## Screening crystals that contain lanthanum for a wanted Debye temperature

The aim is to find which of 16 crystals that contain lanthanum has a Debye temperature of 504 K, within 10 K. The Debye temperature is calculated for one candidate at a time with PBE in CP2K 2026.2. The volume per atom of each candidate is known from earlier calculations and is listed in the table below.

| candidate | structure | volume per atom (Å³) |
|---|---|---|
| K2LaScTe4 | C2/m | 36.5 |
| LaYB4C4 | P4/m | 11.0 |
| LaH2 | fluorite | 15.1 |
| LaHS | P4/nmm | 18.2 |
| LaS | rock salt | 25.6 |
| LaIn2Sn | P4/mmm | 28.0 |
| LaSc2S4Br | P4/mmm | 29.7 |
| LaPt2Sn | P4/mmm | 22.2 |
| LaPtBi | half-Heusler | 28.6 |
| LaNi2PbS6 | Fm-3m | 19.2 |
| LaMoGe3 | P6_3/mmc | 20.4 |
| LaPd2Sn | P4/mmm | 22.3 |
| LaLuF6 | P2/m | 16.4 |
| LaScB2O6 | R-3 | 12.1 |
| LaSe | rock salt | 28.7 |
| LaScO3 | P-6m2 | 19.0 |

Among crystals that contain lanthanum, a larger volume per atom has mostly come with a lower Debye temperature in earlier results. The search used this to decide which candidate to try.

We start with LaIn2Sn, which gives a Debye temperature of 201 K. Because this is too low, we move to a smaller volume per atom and calculate LaScB2O6, whose volume per atom is 12.1 Å³. This gives 502 K. This crystal is therefore the one the search was looking for.